# How we picked a crystal by its ionisation energy from films with (110) faces

Here the task was to find, among 12 films with (110) faces, a crystal with an ionisation energy of 4.385 eV (tolerance 0.100 eV). We worked through them one by one with r2SCAN calculations in VASP. Before any of this, the crystal structures had been relaxed with LDA. The table below gave the band gap for every candidate, taken from earlier calculations.

\begin{tabular}{lrrr}
\hline
candidate & crystal structure & film & band gap (eV) \\
\hline
MgZnO2(110) & P4/mmm & 12.6 Å & 2.01 \\
TiO2(110) & P4\_2/mnm & 6.4 Å & 2.84 \\
CsKO(110) & half-Heusler & 11.7 Å & 1.41 \\
Pb5SeS4(110) & I4/mmm & 8.8 Å & 1.03 \\
InSb(110) & zinc blende & 11.4 Å & 0.80 \\
ZnTe(110) & zinc blende & 10.6 Å & 2.04 \\
In5Bi2Sb3(110) & – & 11 Å, Bi at the surface & 0.72 \\
RbBr(110) & CsCl type & 22.4 Å & 4.72 \\
ZrSnS4(110) & Imma & 7.6 Å & 1.23 \\
LiSi2N3(110) & Cmc2\_1 & 13.7 Å & 4.21 \\
CsRb2Cl3(110) & – & 8 Å, Rb at the surface & 5.12 \\
HfO2(110) & rutile & 10.1 Å & 3.34 \\
\hline
\end{tabular}

We relied on a trend from earlier results for films with (110) faces: a larger band gap mostly came with a higher ionisation energy.

The search began with CsRb2Cl3(110), at 5.896 eV.

To bring the value down, the next pick had a smaller band gap. It was HfO2(110), whose band gap was 3.34 eV, and the result was 7.261 eV.

Against the rule, HfO2(110) ended up further from the target, a reminder that band gap was not everything. We carried on. Since the result was above the target, we moved to a smaller band gap and took In5Bi2Sb3(110) (0.72 eV), which gave 4.315 eV.

This was the crystal we wanted, so we stopped there.